For SrHf2PbO6 (Pmm2), I look for the biaxial strain in the (001) plane that brings the density to 8.456 g/cm³, with a tolerance of 0.030 g/cm³. Each run is a PBE calculation in VASP. For this question, I am limited to -3, -1.5, 0, +1.5 and +3 %.

A run at 0 % comes first, and it yields 8.634 g/cm³. My result is too high at this point. Since stretching a crystal usually lowers its density, the next setting should be +3 %. It gives 8.279 g/cm³.

From the last two runs, a straight line suggests about +1.5 %. I take +1.5 %, the nearest available setting, which gives 8.463 g/cm³. This result lies within the tolerance of the target value, so no further run is needed.